A search through single layers for a given effective electron mass

This search aims to find which of 12 single layers reaches an effective electron mass of 0.67 mₑ, to within 0.02 mₑ. The calculations use rev-vdW-DF2 in CP2K, one crystal after another. For every candidate, the band gap is known from previous calculations, as the following table shows.

| candidate | band gap (eV) |
|---|---|
| MoTe2 | 1.04 |
| GeSnS4 | 1.12 |
| ZrHfO4 | 4.51 |
| SnSb2Te4 | 0.66 |
| W2MoSe3S3 | 1.66 |
| ZrHf3Se5S3 | 0.54 |
| CdPSe3 | 1.27 |
| InBrO | 2.17 |
| V2O5 | 1.57 |
| GeSb2Te3Se | 0.65 |
| PbBi2Se4 | 0.93 |
| ZrHf3Se6S2 | 0.55 |

Among single layers, the band gap and the effective electron mass tend to rise together in earlier results, so a larger band gap points to a larger effective electron mass. This helps decide where to look. The search starts with ZrHf3Se5S3, which gives 0.32 mₑ. Since the value is below the target, the search moves to a crystal with a larger band gap, namely V2O5 (1.57 eV), which gives 0.68 mₑ. With that, the target of 0.67 mₑ is met within the tolerance, and the search has found its crystal after two runs.